### Exercise: choosing from crystals that contain aluminium by formation energy

Out of 9 crystals that contain aluminium, the aim was to find one with a formation energy of -0.779 eV/atom, allowing 0.020 eV/atom. Candidates were calculated one after another with HSE06 in the unnamed plane-wave code.

The mean nearest-neighbour distance of each candidate was already known from earlier calculations and is listed below.

| candidate | mean nearest-neighbour distance (Å) |
|---|---|
| Al4Ni3Pt (Cmmm) | 2.509 |
| GaAlSb2 (I-42d) | 2.663 |
| Al3Pt (P6_3/mmc) | 2.506 |
| Al2Ru (Fddd) | 2.560 |
| Zr3Al3Cu2Rh (P-62m) | 2.584 |
| AlGa2Cd3Bi3Te3 (Cm) | 2.739 |
| Al2AuPt (P2_1/c) | 2.520 |
| AlGaIn2Se4 (I-42m) | 2.602 |
| AlGaCu2SeS3 (P1) | 2.301 |

For crystals that contain aluminium, earlier results indicated that a larger mean nearest-neighbour distance mostly went with a higher formation energy. We used this to choose among the candidates.

The first candidate was Al4Ni3Pt, whose formation energy came out as -0.818 eV/atom. Since the value was below the target, the search moved to a larger mean nearest-neighbour distance with Al2AuPt, at 2.520 Å, which gave -0.791 eV/atom. The result was within the tolerance of the target, which identified this crystal as the one sought.